Searching crystals that contain lanthanum for a target volume per atom

The search covers 10 crystals that contain lanthanum. The goal is a volume per atom of 10.31 Å³ within 0.70 Å³, calculated for each candidate in turn with RPBE in GPAW 26.7.0.

The mean atomic mass is known for all candidates and appears in the following table.

```
candidate   structure  mean atomic mass (u)
LaIrSi3          I4mm                    83
LaRu2P2        I4/mmm                    81
LaNbO4          P-4m2                    49
LaTaP2I2         R-3m                   106
LaAl2BiO6       Fm-3m                    50
LaScAl2O6       Fm-3m                    33
LaPb3      Cu3Au type                   190
LaMn2Si2       I4/mmm                    61
LaP         rock salt                    85
Sr3LaSi8          R32                    52
```

We pick candidates with a simple rule that holds for crystals that contain lanthanum: a higher mean atomic mass usually comes with a larger volume per atom. The first candidate is LaNbO4, and its volume per atom comes out as 13.21 Å³. Since the value exceeds the target, LaScAl2O6 comes next, with a lower mean atomic mass of 33 u. It gives 10.74 Å³. That matches the target of 10.31 Å³, and the search ends after two runs.